### Which of the crystals of space group P3m1 that contain phosphorus reaches the wanted minimum direct gap

The aim is to find, among 13 crystals of space group P3m1 that contain phosphorus, one with a minimum direct gap of 1.62 eV, within 0.08 eV. Candidates are calculated one after another with r2SCAN+D3(BJ) in VASP 6.6.1.

Earlier calculations give the formation energy for each candidate, as listed below.

```json
[
  {"candidate": "Al3SbP2", "formation energy (eV/atom)": -0.4727},
  {"candidate": "Zn2PI", "formation energy (eV/atom)": -0.4294},
  {"candidate": "Ga3SbP2", "formation energy (eV/atom)": -0.3317},
  {"candidate": "PTeI", "formation energy (eV/atom)": -0.0459},
  {"candidate": "Zn2PBr", "formation energy (eV/atom)": -0.5208},
  {"candidate": "SnPBr", "formation energy (eV/atom)": -0.2808},
  {"candidate": "TiPBr", "formation energy (eV/atom)": -1.0349},
  {"candidate": "AlSiPS", "formation energy (eV/atom)": -0.6172},
  {"candidate": "GePbP2", "formation energy (eV/atom)": 0.0814},
  {"candidate": "AlBP2", "formation energy (eV/atom)": -0.2907},
  {"candidate": "AlGePS", "formation energy (eV/atom)": -0.5581},
  {"candidate": "GaB3PN3", "formation energy (eV/atom)": 0.0512},
  {"candidate": "AlSnPS", "formation energy (eV/atom)": -0.4774}
]
```

In crystals of space group P3m1 that contain phosphorus, as earlier results show, the minimum direct gap mostly falls as the formation energy rises: a higher formation energy goes with a smaller minimum direct gap. This guides the search.

First comes AlSiPS, with a minimum direct gap of 2.32 eV. The result is above the target. A crystal with a higher formation energy is next, AlBP2 at −0.2907 eV/atom, and it gives 1.63 eV. This crystal meets the target, which ends the search after two runs.